At what shear strain between [110] and [001] does the mean nearest-neighbour distance of BaSnO3 (cubic perovskite) reach 2.2599 Å, to within 0.0006 Å? This is answered with a series of SevenNet-l3i5 calculations in SevenNet. Only the settings 0, +1.5, +3 and +4.5 % are available for runs in this workflow.

Starting at 0 % gives a value of 2.2672 Å. The first run used a setting at the end of the available range, and its result was too high. Only settings on one side therefore remain, and the next to try is +3 %, which gives 2.2611 Å. The change was in the right direction but too small, so we go further, to +4.5 %, which yields 2.2581 Å. As the neighbouring settings +3 % and +4.5 % bracket 2.2599 Å but both miss the tolerance, the search closes without a result. The nearest value is 2.2611 Å, obtained at +3 %, and a straight line between the two results meets the target at approximately +3.6 %.